Which of the crystals of space group P4/nmm meets the maximum zone-centre phonon frequency without LO shift requirement

Which of 12 crystals of space group P4/nmm has a maximum zone-centre phonon frequency without LO shift of 529.37 cm⁻¹, within 10.00 cm⁻¹? To answer this, the maximum zone-centre phonon frequency without LO shift is calculated with PBEsol in the unnamed plane-wave code for one candidate after another.

Earlier calculations give the volume per atom of each candidate, as listed below.

```
candidate   volume per atom (Å³)
NiPd2IrGe2                 14.39
RuSiGe                     15.00
LiMgAs                     17.20
HfTaN                      14.17
CaCdBiF                    22.14
BaCuTe2                    29.39
NaAgSe                     21.15
MgSnP                      22.27
LiSnP                      21.41
LiMgSb                     21.12
LiMgBi                     22.74
LiAlGe                     17.96
```

Earlier results for crystals of space group P4/nmm show that those with a larger volume per atom mostly have a lower maximum zone-centre phonon frequency without LO shift. This guides the choice of candidates. A first calculation for CaCdBiF gives a maximum zone-centre phonon frequency without LO shift of 217.19 cm⁻¹. The result is below the target. We therefore move to a crystal with a smaller volume per atom, namely HfTaN (14.17 Å³), which gives 523.49 cm⁻¹. This crystal meets the requirement, and the search ends here.